The band gap of GaN (zinc blende) as a function of thickness of a film with (110) faces

At which thickness of a film with (110) faces does the band gap of GaN (zinc blende) reach 2.821 eV, within 0.007 eV? Calculations with HSE06@PBE in GPAW are used to answer this. The crystal structures had been relaxed beforehand with PBEsol. Calculations are available at 4.9, 8.1, 11.3 and 14.6 Å and at no other settings.

At 11.3 Å, the starting point, the result is 2.803 eV. Because one result cannot indicate the direction, and this one lies below the target, a second point at 8.1 Å is calculated. It comes out at 2.754 eV. The last step went the wrong way, so the next run is placed on the other side, at 14.6 Å. It gives 2.820 eV. With this result inside the tolerance, the search stops here, having taken three runs.